At which biaxial strain in the (001) plane does the minimum direct gap of Sc2TaNbO8 (I-4) reach 3.730 eV, within 0.008 eV? Calculations with PBEsol in SIESTA 5.4.2 answer this. Before these calculations, the structures were relaxed with a different method, r2SCAN. We can compute results at -3, -2, -1 and 0 %, and at no other setting.

We start at 0 %. The result is 3.653 eV. The search started from an extreme setting. That run gave a value that was too low. All remaining settings therefore lie on one side. The next choice was -2 %, which gave 3.768 eV. Drawing a straight line through the last two results gives about -1.3 %. The run at -1 %, the nearest setting, yields 3.727 eV. This meets the target of 3.730 eV within the tolerance. The search ends after three runs.